Finding a crystal with a given minimum direct gap among films that contain bismuth

There are 9 films that contain bismuth to choose from. The aim is a minimum direct gap of 0.90 eV, within 0.03 eV. Candidates are calculated one after the other with PBEsol in VASP. Earlier calculations give the mean nearest-neighbour distance for every candidate. The following table lists them.

<table>
<tr><th>candidate</th><th>crystal structure</th><th>film</th><th>mean nearest-neighbour distance (Å)</th></tr>
<tr><td>InBi(110)</td><td>zinc blende</td><td>9.5 Å</td><td>2.899</td></tr>
<tr><td>LaNiBi(110)</td><td>half-Heusler</td><td>4.7 Å</td><td>2.513</td></tr>
<tr><td>Bi2O3(100)</td><td>P2_1/c</td><td>10.8 Å</td><td>2.166</td></tr>
<tr><td>Bi2Se3(100)</td><td>Pnma</td><td>17.5 Å</td><td>2.781</td></tr>
<tr><td>BiSbTe2Se(010)</td><td>Cm</td><td>4.2 Å</td><td>2.712</td></tr>
<tr><td>NaBiS2(010)</td><td>Fdd2</td><td>11.6 Å</td><td>2.683</td></tr>
<tr><td>Tl2BiSbSe4(010)</td><td>C2/m</td><td>8.4 Å</td><td>2.774</td></tr>
<tr><td>Al3InBi3As(010)</td><td>Cm</td><td>4.4 Å</td><td>2.597</td></tr>
<tr><td>SrHfBiSb(11-20)</td><td>R3m</td><td>4.3 Å</td><td>2.933</td></tr>
</table>

We draw on earlier results for films that contain bismuth. In these, a larger mean nearest-neighbour distance usually comes with a smaller minimum direct gap. The search is guided accordingly.

1. We begin with InBi(110). The result is 0.20 eV.
2. Too low. We move to a smaller mean nearest-neighbour distance and select NaBiS2(010), with 2.683 Å. There the value is 0.91 eV.

The search is complete after two runs. This is the crystal sought.